The question is which of 10 crystals of space group Pm that contain germanium has a Debye temperature of 439.90 K, within 10.00 K. I calculate the Debye temperature for one candidate at a time with PET-OMAD-S in UPET 0.3.1.

Known beforehand is the mean atomic mass of each candidate, as listed here:

| candidate | mean atomic mass (u) |
|---|---|
| Li4Cd2GeSnS8 | 43.8 |
| Ti4Ge3C | 52.7 |
| Ta2Nb2Si3Ge | 88.1 |
| PdPtGe | 124.7 |
| Ti3VSi3Ge | 43.9 |
| Pt2Ir2Si3Ge | 116.4 |
| HfSi4GeN8 | 34.0 |
| SiGe10Sn | 72.8 |
| Ti3VSi2Ge2 | 49.5 |
| Si7Ge | 33.7 |

Among crystals of space group Pm that contain germanium, a higher mean atomic mass has mostly gone with a lower Debye temperature in earlier results. I let this guide my choice.

For the first candidate, SiGe10Sn, the result is 303.41 K. With the result below the target, I go to a lower mean atomic mass and calculate Si7Ge (33.7 u). It gives 506.69 K. From a straight line through the previous two points, I expect the target at a mean atomic mass of roughly 46.5 u. I calculate Ti3VSi3Ge (43.9 u), the nearest one left, and obtain 434.35 K. This crystal is the one I was looking for, so the search ends here.